**Finding the biaxial strain in the (0001) plane that gives VB2 (P6/mmm) the density we want**

We want to find the biaxial strain in the (0001) plane at which VB2 (P6/mmm) has a density of 4.96 g/cm³, give or take 0.01 g/cm³. To get there, we run BLYP in SIESTA. We can only run it at -3, -2, -1 and 0 %, so those are the settings to pick from.

First try: -3 %, which gives 5.10 g/cm³. So far the result is too high. The physics helps here: stretching a crystal usually lowers its density. Following that, we pick -2 %, which comes out at 5.03 g/cm³. From a straight line through the last two runs, the target should be around -1.0 %. We run at -1 %, the nearest available setting, and get 4.96 g/cm³. This result meets the target within the tolerance, and with three runs made, we're finished.